**Screening crystals of space group R3m by longitudinal speed of sound**

Among 16 crystals of space group R3m, we look for one with a longitudinal speed of sound of 5.59 km/s within 0.20 km/s. PBEsol calculations in the unnamed plane-wave code handle one candidate after the other. Each candidate already has a mean nearest-neighbour distance from earlier calculations. The table collects these values.

```
candidate    mean nearest-neighbour distance (Å)
CdSnSeS                                    2.794
AlGa4N5                                    1.929
Si3Ge                                      2.362
MoGeC2                                     1.986
ZnAlPSe                                    2.364
InAuTe2                                    2.746
Mg2Cd2HgTe5                                2.798
Mg2Cd2TeSe3                                2.611
PtSn3SeS7                                  2.473
NbVCS                                      2.205
HgCdTe2                                    2.813
V2AlC                                      2.175
Mg2TeSe                                    2.627
Ga7Sb3As4                                  2.499
Zn5Cd2Se7                                  2.464
ZnBe3SeS3                                  2.146
```

Earlier results for crystals of space group R3m show that those with a larger mean nearest-neighbour distance mostly have a lower longitudinal speed of sound. This guides the choice among the candidates. The search begins with Mg2TeSe, which gives 4.03 km/s. That is too low, so the next candidate has a smaller mean nearest-neighbour distance: ZnAlPSe, at 2.364 Å. It gives 5.64 km/s. The result falls within the tolerance of the target, so this crystal is the one sought, found after two runs.